**Searching crystals of four elements for a given Fermi velocity**

The goal: among 10 crystals of four elements, find a Fermi velocity of 2.79 ×10⁵ m/s. Within 0.20 ×10⁵ m/s is fine. The Fermi velocity comes from PBEsol, run in GPAW, candidate by candidate.

Each candidate has a known mean nearest-neighbour distance from earlier calculations. They are listed below.

| candidate | mean nearest-neighbour distance (Å) |
|---|---|
| LaZnGaPt (R3m) | 2.6863 |
| CrFeCoAg (F-43m) | 2.5776 |
| TiAlCuAg (P4mm) | 2.6412 |
| YMgScOs (F-43m) | 2.9447 |
| ZrVSiC (R3m) | 2.2411 |
| GaInAgPt (F-43m) | 2.8191 |
| MnFePdPt (Pmm2) | 2.6638 |
| CuAgRhRu (F-43m) | 2.6250 |
| MgZnAgSi (F-43m) | 2.7738 |
| HfSiSnC (P3m1) | 2.1268 |

We look at earlier results for crystals of four elements. Those with a larger mean nearest-neighbour distance mostly show a higher Fermi velocity. So we choose with that in mind.

Let's begin with YMgScOs. We get 3.97 ×10⁵ m/s. Too high. So next we want a smaller mean nearest-neighbour distance. That's GaInAgPt, at 2.8191 Å. It gives 7.71 ×10⁵ m/s. The result for GaInAgPt moved away from the target. That goes against the rule of thumb. So the mean nearest-neighbour distance isn't all that counts. We keep going. Since the result exceeds the target, the next choice is ZrVSiC, whose mean nearest-neighbour distance of 2.2411 Å is smaller. It yields 2.91 ×10⁵ m/s. This crystal fits. The search ends here.